The aim is to find, among 13 crystals of two elements, one with a density of 5.7 g/cm³, within a tolerance of 0.3 g/cm³. The calculations use PBE in VASP and are done one candidate at a time. The following table lists the known mean atomic mass of each candidate.

```
candidate  structure  mean atomic mass (u)
CoCu2       fluorite                 62.01
In2Cu           C2/m                 97.73
TlSe       CsCl type                141.68
AlPb2         I4/mmm                147.13
Nb3N5           Cmcm                 43.59
Ni4Pt           R-3m                 85.97
GeS         wurtzite                 52.34
Co5Cu3         P-6m2                 60.66
CoTc          P4/mmm                 77.97
Ba2N            R-3m                 96.22
NbAu          P4/mmm                144.94
LuPd2         I4/mmm                129.27
AlNi            Amm2                 42.84
```

In earlier results for crystals of two elements, the density was mostly higher when the mean atomic mass was higher. The next candidate is chosen with this in mind.

The first candidate is In2Cu, whose density comes out at 7.5 g/cm³. The value is too high, which points to a lower mean atomic mass. The next choice, CoTc at 77.97 u, yields 10.6 g/cm³. CoTc moves the result away from the target, against what its mean atomic mass would suggest. The search continues with this in mind. Since the result exceeds the target, the next choice is AlNi, whose mean atomic mass of 42.84 u is lower. It yields 5.7 g/cm³. This crystal is the one the search was for. It took three runs to find it.